Which of the crystals of space group P-3m1 has the wanted volume per atom

Which of 15 crystals of space group P-3m1 has a volume per atom of 13.321 Å³, within 0.700 Å³? To find out, I calculated the volume per atom for one candidate at a time. I used HSE06 in the unnamed code. Each candidate has a known mean atomic mass. These values are given below.

```
candidate   mean atomic mass (u)
Ti2VC3                        30
MgZn2P2                       43
Ta4W5                        183
MgCdTe2                       98
La3Sb2S                      115
MgCdS2                        50
Ba2SrFe3O9                    45
AlGa2Co2                      57
La2O3                         65
In3Ni2                        92
Al3Ir2                        93
TaMo3N4                       66
MgCdSe2                       74
Al3Ni2Ru                      50
Mg2TaO3                       46
```

We use a trend to guide the search. For crystals of space group P-3m1, earlier results link a higher mean atomic mass to a larger volume per atom in most cases.

First, Mg2TaO3 is calculated. The result is 9.651 Å³. This result is too low. So the next candidate should have a higher mean atomic mass. I chose La2O3, with a mean atomic mass of 65 u. It gives 16.330 Å³. The last two results define a straight line. On this line, the target lies at a mean atomic mass of about 56 u. The next candidate is AlGa2Co2, with 57 u. It gives 13.199 Å³. This crystal meets the target. No further candidates need to be checked.